Adjusting strain along [1-100] under uniaxial stress to reach a chosen volume per atom in GaIn5Se5S (P3m1)

The volume per atom of GaIn5Se5S (P3m1) should come to 26.77 Å³ (tolerance 0.02 Å³). The strain along [1-100] under uniaxial stress is varied, and each setting is calculated with PBEsol+D3 in GPAW. The available settings are -1.5, 0, +1.5 and +3 %, and no others can be run.

The first setting tried is 0 %, which gives 26.61 Å³. Current value too low. As stretching a crystal usually gives it more volume, +3 % is the setting to try now. It gives 26.92 Å³.

The last two runs, joined by a straight line, put the target near +1.5 %. Next is +1.5 %, the nearest available, with 26.77 Å³. Target reached, and the search ends after three runs.